For NaN3 (R-3m), the biaxial strain in the (0001) plane is sought that gives a mean nearest-neighbour distance of 1.5018 Å to within 0.0005 Å. Each setting is evaluated with r2SCAN in VASP. Runs can be carried out at -1.6, -0.8, 0, +0.8 and +1.6 %, and at no other settings.

At +1.6 %, the initial calculation yields 1.5095 Å.

It is known that stretching a crystal usually moves its atoms apart. With the current value too high, the search therefore continues at +0.8 %, where the result is 1.5070 Å.

A straight line through the last two runs reaches the target at about -0.86 %. The nearest available setting is -0.8 %, which gives 1.5021 Å.

In total three runs were needed, as this result falls within the tolerance.

A complete record of the runs, in the order they were made, is given below.

```
strain (%),mean nearest-neighbour distance (Å)
1.6,1.5095
0.8,1.5070
-0.8,1.5021
```